We searched for the pressure that brought the lattice parameter c of CdGeAsN (P3m1) to 6.340 Å, within 0.004 Å, using PBEsol calculations in SIESTA. Runs were limited to 0, 1, 2 and 3 GPa, and the answer was sought among these settings only.

We started at 0 GPa, which gave 6.364 Å. So far the value had been too high. It is established that pressure usually shortens the lattice parameters, so 1 GPa was chosen for the next run, and it gave 6.340 Å. This was close enough to the target, and we stopped the search at that point.